## Which strain along [110] under uniaxial stress gives ZrHfN2 (P4/mmm) the right density

So, for ZrHfN2 (P4/mmm): which strain along [110] under uniaxial stress brings its density to 10.419 g/cm³, to within 0.005 g/cm³? We'll work it out with PBE, using GPAW. The runs are limited to -1.5, -1, -0.5 and 0 %, with nothing in between.

At 0 %, the result is 10.385 g/cm³. So far the result is too low. The physics helps here: stretching a crystal usually lowers its density. Following that, we pick −1 %, which comes out at 10.453 g/cm³. From a straight line through the last two runs, the target should be around −0.50 %. We run at −0.5 %, the nearest available setting, and get 10.419 g/cm³. This is close enough to 10.419 g/cm³, within the tolerance, so the search is done after three runs.

Here are all the runs from above, in the order we did them.

| strain (%) | density (g/cm³) |
|---|---|
| 0 | 10.385 |
| −1 | 10.453 |
| −0.5 | 10.419 |